Target: a density of 4.7 g/cm³, within 0.1 g/cm³. Candidates: 12 crystals of space group C2/m that contain chlorine. Each is calculated in turn with PET-MAD-S 1.6+D3(BJ) in UPET.

The table lists the mean atomic mass of all candidates, known beforehand.

| candidate | mean atomic mass (u) |
|---|---|
| BiCl | 122 |
| AuBiCl4 | 91 |
| MgZnCl4 | 39 |
| CdHgCl4 | 76 |
| AlCl3 | 33 |
| Ti3Br2Cl4F6 | 37 |
| ZnCd2Cl6 | 56 |
| CaMg3Cl8 | 33 |
| CuBiCl4 | 69 |
| AgBiCl4 | 76 |
| NbCl4 | 47 |
| LiBiCl4 | 60 |

For crystals of space group C2/m that contain chlorine, mean atomic mass and density mostly rise together: a higher mean atomic mass, a higher density. This guides which candidate comes next.

1. LiBiCl4 is calculated first. It gives 3.9 g/cm³.
2. Below the target. A higher mean atomic mass is needed, so CdHgCl4 comes next, with 76 u. Its result is 5.0 g/cm³.
3. A straight line through the last two points meets the target near a mean atomic mass of 72 u. Among those left, CuBiCl4 is nearest with 69 u. Its result is 4.6 g/cm³.

This is the one that was looked for, with the target of 4.7 g/cm³ met.